The aim is a density of 3.431 g/cm³ for Ti2Si3C5 (R3m), within 0.010 g/cm³, by changing the biaxial strain in the (0001) plane. Each setting was calculated with r2SCAN, using VASP. Since the calculations can only be done at -2.4, -1.2, 0, +1.2 and +2.4 %, the question really comes down to which of these settings gets closest.

A first run at 0 % gives 3.489 g/cm³. The current result is too high, and stretching a crystal usually lowers its density. Putting those two together, the next setting to try was +2.4 %. It gave 3.367 g/cm³.

If the value changed linearly, the target would be reached near +1.1 %. So the next run is at +1.2 %, the nearest setting available, giving 3.427 g/cm³. That is within the tolerance, so the search stops here.